**Selecting one of the crystals of space group P6/mmm by its density**

Goal: among 14 crystals of space group P6/mmm, find one with a density of 2.7 g/cm³ within 0.4 g/cm³. The density is computed with PBEsol in ABINIT for one candidate after another.

The mean atomic mass is already known for every candidate and is listed below.

```
candidate  mean atomic mass (u)
Hf                        178.5
RhPb                      155.1
TiB2                       23.2
CaZn5                      61.2
HfSi2                      78.2
Nb                         92.9
ZrB2                       37.6
W                         183.8
LaZn5                      77.6
BaAu2                     177.1
HfB2                       66.7
VB2                        24.2
In                        114.8
MgB2                       15.3
```

I picked the candidate using earlier results for crystals of space group P6/mmm, where the density is mostly higher when the mean atomic mass is higher. For TiB2, the first candidate, I get 4.6 g/cm³. Since the result is above the target, I picked a crystal with a lower mean atomic mass: MgB2, at 15.3 u. It gives 2.7 g/cm³. That matches the target of 2.7 g/cm³, and the search ends after two runs.